Which of 14 crystals that contain titanium has a formation energy of −1.516 eV/atom, within 0.100 eV/atom? To answer this, candidates are calculated one after another using PBEsol in VASP. The search is guided by the mean atomic mass, which is already known for all candidates:

| candidate | structure | mean atomic mass (u) |
|---|---|---|
| TiCrNi2Sb2 | R3m | 76.79 |
| Ti4In2NO | P-3m1 | 56.39 |
| Sc2TiSbO6 | R3 | 35.55 |
| LiTiV2O6 | Cm | 25.27 |
| Ti4Cr4CN7 | Amm2 | 31.84 |
| Ti4NbN5 | C2/m | 35.44 |
| Ba2CaTi3O9 | Cmm2 | 40.16 |
| Zr3TiSe8 | P-43m | 79.44 |
| TiSnO4 | P2_1/c | 38.43 |
| TiSi3O8 | Immm | 21.68 |
| YTiAl2O6 | I-42m | 28.67 |
| Ti6SeS5 | P-6m2 | 43.87 |
| TiNbO4 | P-4m2 | 34.13 |
| MgTiInC | P-6m2 | 49.75 |

Previous results show a tendency, within crystals that contain titanium, for a higher mean atomic mass to go with a higher formation energy. This informs the order in which candidates are examined. A first calculation, for Ti4NbN5, returns −1.811 eV/atom. With the value below the target, a candidate with a higher mean atomic mass is needed, and TiSnO4 (38.43 u) gives −2.315 eV/atom. With TiSnO4 the value drifted away from the target instead of approaching it. This indicates that the mean atomic mass is not the whole story, and the search continues. Since the result is below the target, MgTiInC is chosen next for its higher mean atomic mass of 49.75 u. Its result is −0.287 eV/atom. A straight line through the two most recent results gives an estimated mean atomic mass of 42.89 u for the target. Ti6SeS5, whose mean atomic mass of 43.87 u is the nearest available, gives −1.520 eV/atom. The result is within tolerance of the target, which identifies this as the crystal sought.